### Search among crystals that contain rubidium for a given band gap

Target: a band gap of 3.703 eV, within 0.200 eV, among 11 crystals that contain rubidium. Calculations run one candidate at a time, with HSE06@PBE in GPAW 26.7.0. The crystal structures had been relaxed with PBEsol before these calculations.

The table gives the mean atomic mass of each candidate, known in advance.

| candidate | structure | mean atomic mass (u) |
|---|---|---|
| Cs3RbBr4 | Im-3m | 100 |
| CsRbBa2I6 | Pmn2_1 | 125 |
| CsRbSnI3Br3 | C2 | 106 |
| RbNaBeF4 | P6_3 | 28 |
| Rb2PtCl4 | P4/mmm | 73 |
| CsRbO | half-Heusler | 78 |
| RbNaMgF4 | P4/mmm | 30 |
| Rb4PdPtCl8 | I4/mmm | 66 |
| RbH | rock salt | 43 |
| Rb2SnPbI6 | P4/mmm | 126 |
| RbK2Au3Sb2 | R3m | 125 |

For crystals that contain rubidium, earlier calculations found a smaller band gap mostly where the mean atomic mass is higher. The next candidate is picked on that basis.

CsRbO is calculated first and gives 3.084 eV. That is below the target, so the next candidate should have a lower mean atomic mass: Rb4PdPtCl8, whose mean atomic mass is 66 u. It gives 3.114 eV. Since the value is too low, RbNaMgF4 is tried next for its lower mean atomic mass of 30 u. It gives 7.212 eV. Since the value is too high, RbH is tried next for its higher mean atomic mass of 43 u. It gives 3.824 eV. Close enough to 3.703 eV, so this crystal is the one looked for.